### A prescribed volume per atom for RbAuI3 (C2/m) and the share of I replaced by Br required to reach it

The following question is considered: at which share of I replaced by Br is a volume per atom of 32.2 Å³ obtained for RbAuI3 (C2/m), within 0.3 Å³? It is answered by calculations with PBEsol in the unnamed code. The settings open to calculation are restricted to 0, 33.3, 66.7, 83.3 and 100 %.

The starting point is 66.7 %, for which 34.7 Å³ is found. This value is too high. Since a single run does not show in which direction to proceed, a second run is made at 0 %. It gives 39.1 Å³. The value moved away from the target. A run on the other side, at 100 %, follows and yields 32.4 Å³. The tolerance is thereby met, and no further runs are needed.